**How the effective hole mass of AlH3 (R-3c) depends on pressure: status of the search**

The aim of this search is the pressure that brings the effective hole mass of AlH3 (R-3c) to 0.731 mₑ within 0.010 mₑ. All runs use GLLB-SC in GPAW 26.7.0. I did not relax the structures in this step. They come from an earlier relaxation with PBEsol. My runs are restricted to 5, 10, 15 and 20 GPa.

At 5 GPa I get 0.993 mₑ. Since the first value, taken at one end of the available settings, was too high, the remaining candidates all lie on a single side. Next comes 15 GPa, and it gives 0.727 mₑ. This result lies within the tolerance, and I ended the search at this point. The runs, interpolated, give about 14.85 GPa as the setting for exactly 0.731 mₑ.